### Identifying, among crystals of space group Amm2 that contain germanium, a crystal with a given Debye temperature

The question is which of 10 crystals of space group Amm2 that contain germanium has a Debye temperature of 337 K, within 10 K. The Debye temperature is calculated with PET-OMAD-S in UPET, one candidate at a time. For each candidate, the mean nearest-neighbour distance had already been calculated. These values are as follows.

```
candidate    mean nearest-neighbour distance (Å)
ZrWSi2Ge2                                  2.719
La2CdGe                                    3.002
V2Si3Ge                                    2.543
NbWSi3Ge                                   2.645
Ca2AgGe                                    2.905
Ti2TaPd3Ge3                                2.539
ZrMoSi2Ge2                                 2.719
ZrWSi3Ge                                   2.698
VWSi3Ge                                    2.569
Ca2GaGe                                    2.840
```

Earlier results for crystals of space group Amm2 that contain germanium show that those with a larger mean nearest-neighbour distance mostly have a lower Debye temperature, and this trend guided the choice.

The search begins with ZrMoSi2Ge2, which gives 470 K. Since the value exceeds the target, the next candidate is Ca2AgGe, whose mean nearest-neighbour distance is larger at 2.905 Å. Its result is 234 K. From the last two results, a linear estimate points to a mean nearest-neighbour distance of about 2.824 Å. Among the crystals not yet calculated, Ca2GaGe lies nearest, at 2.840 Å, and gives 328 K. Its result meets the target of 337 K within the tolerance, which identifies it as the crystal sought.